Finding the biaxial strain in the (001) plane that gives CuAgS (Cmcm) the wanted minimum direct gap

For CuAgS (Cmcm), we look for the biaxial strain in the (001) plane at which the minimum direct gap comes to 0.40 eV, allowing 0.01 eV either way. We use PBE in VASP for each calculation. The available settings are -1.5, 0, +1.5 and +3 %, and runs can only be done at these values.

At -1.5 %, the first calculation gives 0.25 eV. Here is what we know so far: the first run used the end of the range, and its value is too low. The remaining settings all lie on one side of it. Trying +1.5 % next, we get 0.34 eV.

The linear estimate from the last two runs is about +3.5 %. The closest setting we can use is +3 %, which gives 0.41 eV. We have hit the target of 0.40 eV closely enough, so no more runs are needed. In total the search took three runs.

Below you will find all of the runs above, listed in the order in which they were done.

| strain (%) | minimum direct gap (eV) |
|---|---|
| -1.5 | 0.25 |
| 1.5 | 0.34 |
| 3 | 0.41 |